We want the biaxial strain in the (0001) plane at which the band gap of RbAu3Se2 (P-3m1) comes to 1.213 eV, give or take 0.020 eV, and we are finding it with LDA+SOC in GPAW 26.7.0. The crystal structures were relaxed beforehand with PBEsol. We can carry out the calculations at 0, +1.2, +2.4 and +3.6 %, and at no other settings.

The first run, at +1.2 %, gives 0.944 eV. That is too low, and one run doesn't tell us which way to go, so we tried 0 % next. It gives 0.816 eV.

From the last two points, a straight line hits the target at roughly +3.7 %. The closest setting on offer is +3.6 %, with a result of 1.219 eV. This is close enough to the target of 1.213 eV, and we stop after three runs.